Adjusting biaxial strain in the (11-20) plane to reach a specified minimum direct gap in Li2GeTeO6 (R3)

Target: a minimum direct gap of 1.748 eV (tolerance 0.008 eV) for Li2GeTeO6 (R3), to be reached by adjusting the biaxial strain in the (11-20) plane. Method PBE, code ABINIT. The choice of setting is restricted to -1.5, -1, -0.5 and 0 %.

Starting at -1 % gives 1.878 eV.

The value is too high, and a single point gives no direction. A second run at 0 % gives 1.754 eV. This matches the target within tolerance. Two runs in total.